### WSi2 (I4/mmm): density as a function of biaxial strain in the (100) plane

Calculations with PBE, performed in CP2K, were used to establish at which biaxial strain in the (100) plane the density of WSi2 (I4/mmm) came to 10.09 g/cm³ within a tolerance of 0.02 g/cm³. Runs were possible only at the following settings: -2.25, -1.5, -0.75 and 0 %.

The search began at -1.5 %, where the result was 9.97 g/cm³. The current value was too low, and because stretching a crystal usually lowers its density, the search turned to the side this implied. At -2.25 % the result was 10.08 g/cm³. This met the target of 10.09 g/cm³ within the tolerance, and no further runs were made.